## Finding a crystal with a given formation energy among crystals of three elements

Among 10 crystals of three elements, which one has a formation energy close to -3.166 eV/atom? We accept anything within 0.100 eV/atom. Each run is an LDA calculation in SIESTA. From earlier calculations, we already know the mean nearest-neighbour distance of each candidate. Here they are.

```
candidate     structure  mean nearest-neighbour distance (Å)
NbAlO4             C2/m                                1.850
TaNb3O8            P2/m                                1.986
InIrBi     half-Heusler                                2.802
Cu3PtSn4           P2/m                                2.595
GaCuI4             C2/m                                2.771
WPbSe4             P2/m                                2.579
Ga5SbAs4            R3m                                2.461
Al4GaN5            Imm2                                1.882
Au4NCl            I-4m2                                2.175
Rb3AuGe4           Pmmn                                2.855
```

Earlier results for crystals of three elements show a trend. Those with a larger mean nearest-neighbour distance mostly have a higher formation energy. We use this to guide the choice. The search begins with InIrBi. Its formation energy is 0.067 eV/atom. Above target. We go to NbAlO4, with its smaller mean nearest-neighbour distance of 1.850 Å, and get -3.230 eV/atom. This is close enough to -3.166 eV/atom. So this crystal is the one we wanted.